Problem: which of 14 crystals of space group P-3m1 has a density of 7.2 g/cm³, within 0.2 g/cm³? The density is calculated for one candidate at a time with PBEsol in GPAW 26.7.0.

For every candidate, the mean atomic mass is known in advance:

| candidate | mean atomic mass (u) |
|---|---|
| SrMn2P2 | 52 |
| Ba2SrSi6 | 59 |
| Al2Co | 38 |
| Hf5NbC2N4 | 89 |
| CaCd2P2 | 65 |
| Mg2SiO4 | 20 |
| SnP | 75 |
| K2PtC2 | 59 |
| Rb2PtC2 | 78 |
| BaSnP2O8 | 37 |
| W2MoO9 | 51 |
| K2BaS2 | 56 |
| Fe8Ni3Cu | 57 |
| Sr2NbBiTe6 | 124 |

Among crystals of space group P-3m1, earlier results show that the density is mostly higher where the mean atomic mass is higher. This rule guides the search.

1. A first calculation on SnP returns 5.0 g/cm³.
2. To bring the value up, the next candidate has a higher mean atomic mass: Rb2PtC2 (78 u). It returns 5.1 g/cm³.
3. As the value falls short of the target, the next candidate should have a higher mean atomic mass. This is Hf5NbC2N4, at 89 u, which gives 12.8 g/cm³.

In this exercise the search finds no crystal. The results so far, read with the guiding rule, narrow the mean atomic mass of the wanted crystal to the range from 78 u to 89 u. No untried candidate has a value in that range. The best result, 5.1 g/cm³, belongs to Rb2PtC2.